Among 14 films that contain indium, we look for one whose electron affinity is 3.3 eV, to within 0.1 eV. Each candidate is calculated in turn with HSE06, using VASP. The structures used here are not relaxed with the present method but had been relaxed earlier with r2SCAN.

Earlier calculations give the band gap of every candidate. These values are collected in the following table.

| candidate | crystal structure | film | band gap (eV) |
|---|---|---|---|
| Al3GaIn2As3P3(010) | Cm | 18.2 Å | 1.80 |
| GaInAs2(100) | Pmn2_1 | 16.5 Å | 1.37 |
| Al2InSbAs2(100) | Imm2 | 4.2 Å | 2.21 |
| InCd2CuS4(100) | I-42m | 5.6 Å | 2.11 |
| In2CuAsSe2(100) | I-4m2 | 4.2 Å | 1.43 |
| In2AgAsSe2(100) | I-4m2 | 4.3 Å | 1.13 |
| YScInN3(010) | Imm2 | 7.1 Å | 2.32 |
| ScInO3(11-20) | R3m | 3.4 Å | 3.57 |
| GaInSb2(11-20) | R3m | 6.8 Å | 0.65 |
| GaInS3(001) | C2/m | 14.0 Å | 0.77 |
| Ga3In2Sb5(100) | Imm2 | 8.9 Å | 1.24 |
| AlIn2Sb3(100) | I-4m2 | 4.5 Å | 1.72 |
| InN(10-10) | wurtzite | 9.2 Å | 1.00 |
| InAs(110) | zinc blende | 4.3 Å | 2.21 |

Within films that contain indium, earlier results show a larger band gap mostly paired with a smaller electron affinity, and this is what guides the choice here. For InCd2CuS4(100), the first candidate, the calculation gives an electron affinity of 3.5 eV. To bring the value down, we move to a larger band gap and take YScInN3(010), at 2.32 eV. The calculation gives 2.1 eV. The value falls short, so we pick Al2InSbAs2(100), whose band gap is smaller at 2.21 eV. It yields 3.4 eV. Since the result is within the tolerance, the search has found its crystal.